The search covers 9 crystals of space group Pm and seeks a band gap of 0.467 eV, within 0.080 eV. The band gap of each candidate is calculated separately with PBE in GPAW. Structural relaxation preceded these calculations and was performed with rev-vdW-DF2.

The mean atomic mass of each candidate is already known and is listed below.

```
candidate   mean atomic mass (u)
Mo4Te6SeS                  105.0
ReTeS                      115.3
WSiP2O8                     33.5
Sn8TeSe5S2                  96.0
WSiBi2O8                    63.2
WSiSb2O8                    48.6
Cd8TeSe5S2                  92.9
W2Mo2Te7Se                 127.6
WSiAs2O8                    40.8
```

Within crystals of space group Pm, earlier results link a higher mean atomic mass to a smaller value of band gap in most cases. The candidates are chosen accordingly.

First, ReTeS is calculated, giving a band gap of 0.000 eV. The result lies below the target. The search therefore moves to Sn8TeSe5S2, whose mean atomic mass is lower at 96.0 u, and obtains 0.549 eV. Because the result is too high, Mo4Te6SeS is calculated next. Its mean atomic mass of 105.0 u is higher, and it yields 0.428 eV. This crystal fulfils the condition, which concludes the search.